The shear modulus of crystals that contain gallium and the search for a target value

This part of the report searches 10 crystals that contain gallium for one with a shear modulus of 16 GPa, within 2 GPa, and the shear modulus of each candidate is calculated in turn with SevenNet-l3i5 in SevenNet 0.13.0.

For each of the candidates, the volume per atom had already been calculated previously, and the values are listed below.

```
candidate       structure  volume per atom (Å³)
GaHgSbSe              R3m                30.315
Mg3GaInO6             R3m                12.184
Ga3In2N5              R3m                13.457
AlGa3In2N6             Cm                12.914
AlGa3In2Sb3As3         P1                28.730
GaBiO4             P3_121                17.116
AlGaSbP               R3m                25.384
Zn2Ga2O5         P6_3/mmc                11.381
Ga3In3TeSe5            Pm                25.228
AlGaInAs3            P3m1                25.696
```

For crystals that contain gallium, earlier results indicate that a larger volume per atom usually goes together with a lower shear modulus. This helped in deciding which candidate to try.

1. I started with Ga3In2N5, and its shear modulus comes out as 67 GPa.
2. As this is too high, a crystal with a larger volume per atom was needed, so GaHgSbSe (volume per atom of 30.315 Å³) came next and gave 15 GPa.

As this falls within the allowed deviation from 16 GPa, this crystal is the one that was sought, and the search stopped here.